# Screening of crystals of space group Cmmm by maximum zone-centre phonon frequency without LO shift

The aim is to identify which of 10 crystals of space group Cmmm has a maximum zone-centre phonon frequency without LO shift of 154 cm⁻¹ within 20 cm⁻¹. Candidates are calculated one after another with PBE in VASP 6.6.1. Earlier calculations provide the volume per atom for each candidate. These values are collected below.

```
candidate  volume per atom (Å³)
TaGa                     16.760
SnTeO4                   13.756
GeTeO4                   12.266
Y2ScTaO7                 13.267
SiTeO4                   11.241
ScNbN2O                  16.507
Nb4CN3                   10.955
TaNb                     18.208
HfSi2SnO8                10.293
BiSbO4                   14.752
```

Candidates are selected using a trend found in earlier results for crystals of space group Cmmm: those with a larger volume per atom mostly have a lower maximum zone-centre phonon frequency without LO shift.

The calculation of GeTeO4 is carried out first and gives 657 cm⁻¹.

A larger volume per atom is sought in the next candidate because the last result lies above the target. This leads to TaGa, with 16.760 Å³, which gives 227 cm⁻¹.

A linear estimate from the last two results places the target near a volume per atom of 17.523 Å³. The closest remaining candidate is TaNb, at 18.208 Å³, which yields 164 cm⁻¹.

The target is thereby met within the tolerance, and this crystal is taken as the one looked for.